### Search for the share of Mn replaced by Zn that yields a specified volume per atom in Mn2GaCoN (P4/mmm)

The aim is to identify the share of Mn replaced by Zn for which the volume per atom of Mn2GaCoN (P4/mmm) equals 13.52 Å³ to within 0.10 Å³. This is addressed by calculations with UPET at the PET-OMat-S level. The settings accessible to the calculations are restricted to 0, 25, 50 and 100 %.

The first calculation, at 0 %, gives 10.75 Å³. A value that was too low was obtained at the extreme setting used first, so that only one side of the range was left to be searched. The calculation with 25 % gave 11.32 Å³. The previous step went in the right direction but not far enough. The next calculation is therefore performed further on, at 50 %, and gives 12.12 Å³. A straight line through the last two results reaches the target at about 94 %. The nearest available setting, 100 %, gives 13.47 Å³. This result meets the target within the tolerance. The search was accordingly concluded, four runs having been made in all.